The Young's modulus we want: a search through crystals of space group Ama2

Among 10 crystals of space group Ama2, I look for one with a Young's modulus of 75.1 GPa, within 8.0 GPa, calculating one candidate at a time with MACE-MPA-0 in MACE.

Earlier calculations give the volume per atom for each candidate, listed below.

\begin{tabular}{lr}
\hline
candidate & volume per atom (Å³) \\
\hline
ZnCdSn2Sb4 & 34.16 \\
CdCu2GeTe4 & 30.13 \\
Ta2NbSb & 18.59 \\
VCu2Sn & 14.92 \\
Fe3RuW2 & 12.85 \\
Mn2FeSn & 14.17 \\
MgMn2Ir & 14.64 \\
Ga4Sb2AsP & 25.65 \\
ZnAg2SnS4 & 23.65 \\
GaCd2AgO4 & 15.58 \\
\hline
\end{tabular}

The choice follows a trend from earlier results for crystals of space group Ama2: a larger volume per atom mostly comes with a lower Young's modulus. ZnCdSn2Sb4 goes first, at 28.2 GPa. The value is too low. Next is CdCu2GeTe4, with a smaller volume per atom of 30.13 Å³, and it gives 30.7 GPa. That is too low, so I take a crystal with a smaller volume per atom next: Ga4Sb2AsP, whose volume per atom is 25.65 Å³. It gives 77.9 GPa. This meets the target 75.1 GPa within the tolerance, and the search ends with this crystal.